**Search among crystals that contain germanium for a given band gap**

The question is which of 14 crystals that contain germanium has a band gap of 0.92 eV, within 0.10 eV. The band gap is calculated for one candidate at a time with r2SCAN in the unnamed plane-wave code.

For every candidate, the known mean atomic mass is given in the following table.

| candidate | structure | mean atomic mass (u) |
|---|---|---|
| Ge11Pb | P3m1 | 83.84 |
| In2Ge2O7 | C2/m | 44.26 |
| SiGe | R-3m | 50.36 |
| MgGeP2 | Pna2_1 | 39.72 |
| MgBeGe2As4 | I-4 | 59.78 |
| ZnCdGe2O6 | R3 | 41.90 |
| CaCo2Ge2 | I4/mmm | 60.64 |
| GeTe | zinc blende | 100.11 |
| Ti2GeSnO8 | Immm | 34.59 |
| SrGeO3 | cubic perovskite | 41.65 |
| V2Ge2SnC | I-4m2 | 62.98 |
| NiGe | Pnma | 65.66 |
| GeN2 | Pa-3 | 33.55 |
| ZrTiGe | P4/nmm | 70.57 |

Among crystals that contain germanium, a higher mean atomic mass has mostly gone with a smaller band gap in earlier results. The choice of candidates follows this trend. First in line is GeTe, whose band gap is 0.00 eV. The value lies below the target, so the search turns to a lower mean atomic mass and takes Ge11Pb, at 83.84 u. This gives 0.00 eV. Since the result is below the target, the next candidate has a lower mean atomic mass. The choice is ZrTiGe (70.57 u), which gives 0.00 eV. This is too low, so a crystal with a lower mean atomic mass is next: MgBeGe2As4, with 59.78 u. It gives 0.90 eV. With this result, the crystal sought has been found.